Search for the pressure that yields a specified lattice parameter c in SiPbTeC (R3m)

The aim is to identify the pressure for which the lattice parameter c of SiPbTeC (R3m) equals 24.504 Å to within 0.050 Å. This is addressed by calculations with the unnamed code at the rVV10 level. The settings accessible to the calculations are restricted to 0, 1, 2 and 3 GPa.

The search is started at 0 GPa, which yields 24.995 Å. The last value was found to be too high. This points to the side of 1 GPa, because pressure usually shortens the lattice parameters, and a value of 24.517 Å was obtained with that setting. The target value, 24.504 Å, is thus reached within the tolerance, and the search was stopped.